PySCF calculations with RPBE+D3(BJ) guide the search. The target is a band gap of 0.522 eV for GaInSe2 (P6_3mc), within 0.020 eV. We vary the biaxial strain in the (0001) plane. Before these calculations we relax all structures with PBE+D3(BJ). Our data set gives results at -1.5, -1, -0.5 and 0 % only.

The search starts at -0.5 %, with a result of 0.623 eV. This is above the target. We do not yet know the direction, so a second run at 0 % follows. It yields 0.519 eV. This lies within the tolerance of the target, so the search ends. We interpolate between the runs. Exactly 0.522 eV comes at about -0.014 %.